**Setting the mean nearest-neighbour distance of ZnCdSeS (P3m1) through the strain along [0001] under uniaxial stress**

Search over strain along [0001] under uniaxial stress for ZnCdSeS (P3m1), target mean nearest-neighbour distance 2.419 Å within 0.001 Å, using Stillinger-Weber in LAMMPS 22 Jul 2025. Choice of setting is restricted to -3.6, -2.4, -1.2 and 0 %.

Run 1, at 0 %, gives 2.444 Å. The value is too high. Since stretching a crystal usually moves its atoms apart, the next setting is −1.2 %, which gives 2.436 Å. The last two points, joined by a straight line, give about −3.7 %. Closest available is −3.6 %, giving 2.420 Å. This lies within tolerance. No further runs are needed.